Using PBEsol in VASP 6.6.1, we look for the strain along a shortest lattice vector under uniaxial stress at which GeBiSbTe4 (single layer) reaches a film height of 10.94 Å, allowing a deviation of 0.01 Å. We cannot choose the setting freely, because runs are possible only at -1.5, 0, +1.5 and +3 %.

The first run, at 0 %, gives 11.05 Å.

Too high, then. To learn which way to go, a second run is made at +3 %, and it gives 10.94 Å. This result is close enough to the target of 10.94 Å, and the search stops after two runs.